**Searching crystals that contain nitrogen for a wanted effective hole mass**

The goal is to find, among 10 crystals that contain nitrogen, one with an effective hole mass of 0.35 mₑ to within 0.04 mₑ. We compute the effective hole mass candidate by candidate, using LDA in CP2K. One thing to keep in mind is that the structures were relaxed beforehand with a different method, r2SCAN.

We can write down the minimum direct gap for each candidate, since earlier calculations already give it:

| candidate | structure | minimum direct gap (eV) |
|---|---|---|
| Sc5InN6 | P-6m2 | 1.4 |
| Sc5AlN6 | R32 | 1.6 |
| ScIn5N6 | P31m | 0.7 |
| AlGaB2N4 | Cm | 4.1 |
| SiGe5N8 | Pm | 2.7 |
| Sc2BN3 | P6_3mc | 2.6 |
| YInAsN | P3m1 | 0.7 |
| Sc4GaIn3N8 | Pm | 1.1 |
| YSc2InN4 | Cmmm | 0.7 |
| Sc5GaN6 | C2/m | 1.2 |

Going by earlier results for crystals that contain nitrogen, those whose minimum direct gap is larger mostly have an effective hole mass that is larger. That steers the next pick.

We start with Sc2BN3, whose effective hole mass comes out as 4.30 mₑ. The result exceeds the target, and the search turns to a smaller minimum direct gap. The choice is ScIn5N6, at 0.7 eV, which yields 0.36 mₑ. Here we have it: this crystal is the one we wanted.